Out of 11 crystals that contain tellurium we seek one whose formation energy is -1.249 eV/atom to within 0.020 eV/atom, computing the formation energy for one candidate at a time with PBE in VASP 6.6.1.

The mean atomic mass of each candidate is already known and is listed below.

```
candidate,structure,mean atomic mass (u)
PdTeSe,C2/m,104
Na2BiSbTeS3,Cm,75
CaCuTeO,Cmcm,62
ScGaGeTe4,I-4m2,100
Cd2TeSe,C2/m,108
MnCdTe2,I-42d,106
MgSnTeSe,Ima2,87
In8Te6SeS,Cmm2,112
Cd2TeS,P-4m2,96
Mg3Cd3Te2SeS3,P31m,70
GaAuTe2,P4/mmm,130
```

Earlier results for crystals that contain tellurium show that those with a higher mean atomic mass mostly have a higher formation energy. This guides the choice of the next candidate.

Candidate 1 is MnCdTe2, giving -0.280 eV/atom.

The result lies above the target, which points to a lower mean atomic mass. The next candidate is Mg3Cd3Te2SeS3, with 70 u, and it gives -0.833 eV/atom.

The value is too high. We move to a lower mean atomic mass and take CaCuTeO (62 u), which gives -1.242 eV/atom.

The result for CaCuTeO, -1.242 eV/atom, meets the target, and the search ends there after three runs.